K2TaBr6 (Fm-3m): biaxial strain in the (001) plane needed for a given strain normal to the plane

Target: a strain normal to the plane of -1.7 % (within 0.2 %) for K2TaBr6 (Fm-3m). The biaxial strain in the (001) plane is varied and each setting is calculated with PBEsol in VASP 6.6.1. The entries for this crystal cover -1.5, -0.75, +0.75 and +1.5 % and no other settings.

At +0.75 %, the starting point, the result is -0.8 %. The current result is too high, and a crystal that is stretched in a plane usually gets thinner across it. The search therefore moves to +1.5 %. This gives -1.6 %. The result lies within the tolerance, and the search stops here.